At which strain along [0001] under uniaxial stress does the transverse strain of LaLuO3 (P3m1) reach 0.189 %, within 0.040 %? SevenNet-l3i5+D3(BJ) calculations in SevenNet 0.13.0 answer this. Only -1.6, -0.8, +0.8 and +1.6 % are available as settings for the runs.

The first run, at +0.8 %, gives -0.190 %.

The value so far is too low. Since a crystal that is stretched in one direction usually shrinks across it, the next setting is -1.6 %, which gives 0.397 %.

A straight line through the last two runs reaches the target near -0.75 %. The nearest available setting is -0.8 %, which gives 0.195 %.

The result is close enough to 0.189 %, and the search ends here.